Pressure and the lattice parameter a of Ca4SbBr2N (I-4m2)

For Ca4SbBr2N (I-4m2), which pressure gives a lattice parameter a of 5.69 Å, within 0.01 Å? Each run is a PBEsol calculation in GPAW. Only the following settings are available: 0, 1, 2, 3 and 4 GPa.

The search begins at 4 GPa, with a result of 5.66 Å. Because pressure usually shortens the lattice parameters and the current value is too low, the next setting to try is 2 GPa. This yields 5.73 Å.

The last two runs define a straight line. It hits the target near 3.1 GPa. The run at 3 GPa, the nearest setting, gives 5.69 Å. The tolerance is met. The search stops here.

Below is every run from the text above, in the order of calculation.

| pressure (GPa) | a (Å) |
|---|---|
| 4 | 5.66 |
| 2 | 5.73 |
| 3 | 5.69 |